The question here was which of the 9 crystals that contain selenium reaches a minimum direct gap of 1.90 eV to within 0.04 eV. I used G0W0@PBE in VASP and calculated the candidates one after the other. Before these calculations, I had relaxed the crystal structures with rev-vdW-DF2. The table below lists the mean atomic mass of each candidate, which was already known.

```
candidate           mean atomic mass (u)
Ga2SeS (P-6m2)                      62.6
In2SeS (P-6m2)                      85.2
Sn4Se3S (Pm)                        93.0
PtSn2Se2S4 (P-3m1)                  79.9
HfSn2SeS5 (P3m1)                    72.8
Al2SeS (P-6m2)                      41.2
Mo2SeS3 (P3m1)                      61.2
Ga4TeSe2S (Cm)                      74.6
WMoSe4 (P-6m2)                      99.3
```

Earlier results for crystals that contain selenium show that those with a higher mean atomic mass mostly have a smaller minimum direct gap. I used this to guide my choice.

My first calculation was for PtSn2Se2S4, with a result of 1.71 eV. Since the result was below the target, I moved to a lower mean atomic mass and tried Ga4TeSe2S (74.6 u), which gave 1.27 eV. For Ga4TeSe2S, the value went in the wrong direction, which shows that the mean atomic mass alone does not decide the result. I kept on with the search. To bring the result up, I went to Ga2SeS, which has a lower mean atomic mass (62.6 u). Its result was 2.05 eV. The value was too high. I therefore picked HfSn2SeS5, with a higher mean atomic mass of 72.8 u, and got 1.94 eV. This crystal is the one I was looking for, so the search ended there.